# Finding the share of Ni replaced by Ru that gives Ni4SiGe (Pmn2_1) a target lattice parameter c

To find the share of Ni replaced by Ru at which Ni4SiGe (Pmn2_1) has a lattice parameter c of 7.08 Å (within 0.02 Å), I ran a series of PBEsol calculations in the unnamed plane-wave code. It should be said that the calculations are restricted to 0, 25, 62.5, 75 and 100 %.

At 100 %, the calculation gives 7.45 Å. An extreme setting was used first, and the value it produced is too high. The remaining options are all on one side, so the next run is at 75 %, with the result 7.36 Å. The last step went the right way but not far enough, so the next run was at 25 %, further on. It gave 7.19 Å. Going further in the same direction, at 0 %, the result was 7.09 Å. This agrees with 7.08 Å within the tolerance, so no further runs are needed.